**The biaxial strain in its plane at which HfSe2 (single layer) reaches the wanted mean nearest-neighbour distance**

Our aim was to tune the biaxial strain in its plane until the mean nearest-neighbour distance of HfSe2 (single layer) came within 0.001 Å of 2.679 Å. All runs were done in VASP with PBEsol. Only the settings -1, -0.5, 0, +0.5 and +1 % were possible for the runs.

At 0 %, the result is 2.674 Å. Since stretching a crystal usually moves its atoms apart and our value was too low, it made sense to try +1 % next. That run gave 2.684 Å.

From a straight line through the last two runs we expect the target at about +0.50 %. The nearest setting is +0.5 %, giving 2.679 Å. We stopped here, since this result is within the tolerance. In total the search took three runs.